We want to know the pressure at which SiPbN2F2 (Cmmm) has a volume per atom of 11.6 Å³, to within 0.1 Å³. The runs below were done with AM05 in VASP. Results can be looked up for the settings 0, 2.5, 5 and 7.5 GPa, but not for any intermediate setting.

Starting at 7.5 GPa, we obtain 11.3 Å³.

We know that pressure lowers the volume per atom. With the value too low, the next run uses 5 GPa and gives 11.6 Å³. With this result the target of 11.6 Å³ is met, and the search ends.